The task is to find the biaxial strain in the (0001) plane at which WMoSe3S (P3m1) has a density of 7.94 g/cm³, to within 0.03 g/cm³, using calculations with GFN1-xTB in tblite 0.8.0. You are limited to the settings -2, -1, 0, +1 and +2 %, and no runs can be made at values in between.

At +2 %, where we start, the calculation gives 7.83 g/cm³. Our current result is too low, and we know that stretching a crystal usually lowers its density. This tells us which side of the range to search, and the next run, with +1 %, gives 7.96 g/cm³. This result is within the tolerance, which completes the search.